We seek, among 13 crystals of space group Immm, one whose refractive index is 2.400 within 0.060, calculating the refractive index of one candidate at a time with PBEsol in VASP.

The table lists the band gap of each candidate as obtained in earlier calculations.

```
candidate  band gap (eV)
Cs3BrCl2           4.473
ScIn2N3            0.828
Sc2InN3            1.068
NaLi2F3            7.471
Sc2TaNbO8          2.240
Li2TiO3            2.109
KAg2Cl3            1.448
Li3BrCl2           5.402
Na2PtS2            0.607
Hf3TiO8            2.584
HfSi2SnO8          2.516
Ti2GeSnO8          1.517
LiC                3.171
```

In earlier results for crystals of space group Immm, the refractive index is mostly lower where the band gap is larger. This is used to select among the candidates. Starting with Hf3TiO8, the refractive index comes out as 2.330. Below the target, so the choice moves to a smaller band gap. Sc2TaNbO8 (2.240 eV) gives 2.364. The result matches the target 2.400, so this is the crystal looked for. The search stops after two runs.